Which biaxial strain in the (0001) plane brings the band gap of Si3N4 (P31c) to 4.92 eV, give or take 0.02 eV? The calculations below, done with GFN1-xTB in tblite, settle it. The crystal structures had been relaxed with PBE before these calculations. Keep in mind that calculations could only be done for -1, -0.5, 0, +0.5 and +1 %.

Starting at 0 %, the result is 5.10 eV.

That is too high, and one run doesn't show which way to go, so the second run is at +0.5 %. It gives 5.01 eV.

Linearly, the last two runs point to about +1.00 %. I used +1 %, the nearest setting, and got 4.91 eV.

Close enough: the result is within tolerance, and three runs were needed in total.